Which of 8 crystals that contain phosphorus has an elastic constant C11 of 257.9 GPa, within 8.0 GPa? The elastic constant C11 is calculated with PET-OMat-S in UPET, one candidate at a time.

Each candidate's volume per atom, taken from earlier calculations, is listed below.

| candidate | structure | volume per atom (Å³) |
|---|---|---|
| Cr3P | I-42m | 11.45 |
| MgGeP2 | I-42d | 22.58 |
| K4CdP2 | R-3m | 36.84 |
| In6AsP5 | P3m1 | 26.96 |
| CsRe2P2 | I4/mmm | 23.20 |
| CsTi2PC | P4mm | 25.05 |
| InP | wurtzite | 26.45 |
| B2SbP | P-4m2 | 14.80 |

Guide: for crystals that contain phosphorus, earlier results show a lower elastic constant C11 mostly where the volume per atom is larger.

First: K4CdP2, giving 27.9 GPa.

Too low, hence MgGeP2, with volume per atom 22.58 Å³, which is smaller. It gives 100.4 GPa.

Too low. Next is Cr3P, whose volume per atom is smaller (11.45 Å³). Result: 319.7 GPa.

Linear estimate from the last two results: volume per atom about 14.59 Å³. Closest remaining: B2SbP at 14.80 Å³, result 259.3 GPa.

So this crystal is the one sought.